A target maximum zone-centre phonon frequency without LO shift among crystals of space group I4_1/amd

Which of these 12 crystals of space group I4_1/amd reaches a maximum zone-centre phonon frequency without LO shift of 1069.0 cm⁻¹, within 20.0 cm⁻¹? We find out by running r2SCAN in the unnamed plane-wave code on one candidate after another. Here is the volume per atom for each candidate, taken from earlier calculations.

```
candidate,volume per atom (Å³)
HfNbC2,11.8
ScVO4,11.7
LaGa2,23.8
PaYO4,12.9
ZrSiO4,10.9
LaVO4,15.2
HfSiS4,20.9
LuPO4,11.5
WPbO4,17.3
YVO4,13.3
LaPO4,13.8
ScPO4,10.5
```

Earlier results for crystals of space group I4_1/amd show that those with a larger volume per atom mostly have a lower maximum zone-centre phonon frequency without LO shift. We use this to guide the choice. The first candidate is LaPO4, and its maximum zone-centre phonon frequency without LO shift comes out as 1025.0 cm⁻¹. Too low, so we move to a smaller volume per atom and try PaYO4 (12.9 Å³), which gives 663.9 cm⁻¹. The result for PaYO4 moved away from the target, against the rule of thumb, so the volume per atom is not all that counts. We carry on with the search. Since the result is below the target, we pick ScPO4, with a smaller volume per atom of 10.5 Å³. Result: 1081.6 cm⁻¹. So this is the crystal we wanted, and the search ends here.